We want the strain along [100] under uniaxial stress that brings the volume per atom of KLaSn2O6 (P4/mmm) to 13.34 Å³, allowing 0.02 Å³ either way. Calculations with r2SCAN in VASP 6.6.1 settle this. We can only run the calculation at -2.4, -1.2, 0, +1.2 and +2.4 %.

Our first run is at 0 % and gives 13.43 Å³. The value so far is too high. Since stretching a crystal usually gives it more volume, the next setting to try is −2.4 %, which gave 13.25 Å³.

A linear estimate based on the last two runs gives about −1.2 %. The closest available choice is −1.2 %, which yields 13.34 Å³. That is inside the tolerance for a target of 13.34 Å³, so we stop after three runs.